Solution: choosing one of the sodium vacancies by its defect formation energy

Here I look among 10 sodium vacancies for one with a defect formation energy of 1.657 eV within 0.040 eV, calculating each candidate in turn with PET-OMAD-S in UPET.

Earlier calculations give the outward shift of the neighbours of each candidate, as listed below.

\begin{tabular}{lrrr}
\hline
candidate & crystal structure & defect & mean outward shift of neighbours (Å) \\
\hline
Na2Ti2Sb2O & I4/mmm & Na vacancy, cell of 34 atoms & -0.02 \\
Na2Au2GePb & Cm & Na vacancy (site 2 of 2), cell of 23 atoms & -0.02 \\
NaS & P6\_3/mmc & Na vacancy (site 2 of 2), cell of 31 atoms & 0.03 \\
NaPt3B & P6/mmm & Na vacancy (14-fold site), cell of 29 atoms & -0.05 \\
Na2Re2AsP & P4mm & Na vacancy (next to 1 As, 4 Na, 4 P and 4 Re), +3\% biaxial strain in the (001) plane, cell of 23 atoms & -0.03 \\
Na2H & CdI2 type & Na vacancy, cell of 26 atoms & 0.20 \\
Na2Al2SiGe & P4mm & Na vacancy (next to 4 Al, 1 Ge, 4 Na and 4 Si), cell of 23 atoms & -0.05 \\
NaZnSb & P4/nmm & Na vacancy, −1.5\% biaxial strain in the (001) plane, cell of 23 atoms & -0.04 \\
NaAu2 & cubic Laves & Na vacancy, cell of 23 atoms & -0.03 \\
NaAlSi & P4/nmm & Na vacancy, cell of 23 atoms & -0.05 \\
\hline
\end{tabular}

Earlier results for sodium vacancies show that those with a larger outward shift of the neighbours mostly have a lower defect formation energy. I use this to choose the next candidate.

First I calculate the Na vacancy in Na2H: 0.167 eV. The value is too low, so the next candidate is the Na vacancy in NaPt3B, with a smaller outward shift of the neighbours of -0.05 Å. It yields 1.641 eV. That matches the target of 1.657 eV within the tolerance, so I stop here.